For TaVN2 (P-6), the aim is a formation energy of -1.1244 eV/atom within 0.0040 eV/atom, reached by varying the share of V replaced by Nb. The runs use PBE in Quantum ESPRESSO 7.5. Calculations are available only at the settings 0, 33.3, 66.7 and 100 %.

The opening run is made at 100 % and gives -1.1861 eV/atom. The value from the first run, made at the end of the available range, is too low. The search accordingly moves to the settings that remain on one side, beginning with 33.3 %, which gives -1.1219 eV/atom. The result therefore matches the target of -1.1244 eV/atom within the tolerance, and no further runs are needed. An interpolation between the runs gives about 35.9 % for a value of precisely -1.1244 eV/atom.